Selecting a crystal by lattice parameter a from crystals with the zinc-blende structure

We search 10 crystals with the zinc-blende structure for a lattice parameter a of 3.6580 Å, within 0.0800 Å, running vdW-DF in VASP 6.6.1 on a single candidate at each step.

The mean atomic mass of each candidate is already known and appears in the table below.

```
candidate  mean atomic mass (u)
GaP                          50
GaAs                         72
GaF                          44
GaSb                         96
HgS                         116
BAs                          43
BN                           12
HgTe                        164
SiC                          20
BeTe                         68
```

The search draws on earlier results for crystals with the zinc-blende structure, which show that a higher mean atomic mass mostly comes with a larger lattice parameter a. A calculation on GaSb opens the search and returns 6.3243 Å. Too high, so we turn to BN, whose mean atomic mass of 12 u is lower. It gives 3.6488 Å. This meets the target of 3.6580 Å, and the search stops after two runs.